Searching crystals that contain tungsten for a crystal with a given formation energy

The task is to find which of 13 crystals that contain tungsten has a formation energy of -0.45 eV/atom, within 0.04 eV/atom. The formation energy is calculated for one candidate at a time with PBE+D3(BJ) in the unnamed code. Each candidate's mean atomic mass is available in advance and appears in the table below.

```json
[
  {"candidate": "WTeS (P-6m2)", "mean atomic mass (u)": 114.5},
  {"candidate": "WSeS (Cm)", "mean atomic mass (u)": 98.3},
  {"candidate": "Hf2WMoSe3S5 (Pm)", "mean atomic mass (u)": 86.2},
  {"candidate": "W3MoS4O4 (Cm)", "mean atomic mass (u)": 70.0},
  {"candidate": "W3MoS2O6 (Cm)", "mean atomic mass (u)": 67.3},
  {"candidate": "TaReW2S8 (P-6m2)", "mean atomic mass (u)": 82.6},
  {"candidate": "Ta2W2Se7S (P3m1)", "mean atomic mass (u)": 109.5},
  {"candidate": "Ta3WSeS7 (P3m1)", "mean atomic mass (u)": 85.8},
  {"candidate": "WTeSe (P6_3mc)", "mean atomic mass (u)": 130.1},
  {"candidate": "ZrW3Se8 (P-6m2)", "mean atomic mass (u)": 106.2},
  {"candidate": "W4MoS10 (Cm)", "mean atomic mass (u)": 76.8},
  {"candidate": "Cu2WP2Cl2 (Fmm2)", "mean atomic mass (u)": 63.4},
  {"candidate": "NbWMo2S8 (P-6m2)", "mean atomic mass (u)": 60.4}
]
```

Among crystals that contain tungsten, a higher mean atomic mass mostly goes with a higher formation energy, according to earlier results. This guides the choice of candidates. For W3MoS4O4, the first candidate, the result is -1.38 eV/atom. Too low. The next candidate, Ta2W2Se7S, has a higher mean atomic mass of 109.5 u and gives -0.71 eV/atom. A straight line through the last two results puts the target at a mean atomic mass of about 124.8 u. Of the remaining candidates, WTeSe comes nearest, at 130.1 u, and gives -0.29 eV/atom. Linear estimate from the last two results: a mean atomic mass of about 122.3 u. Nearest candidate left: WTeS, with 114.5 u, giving -0.44 eV/atom. The result is close enough to the target, and the search stops at this crystal.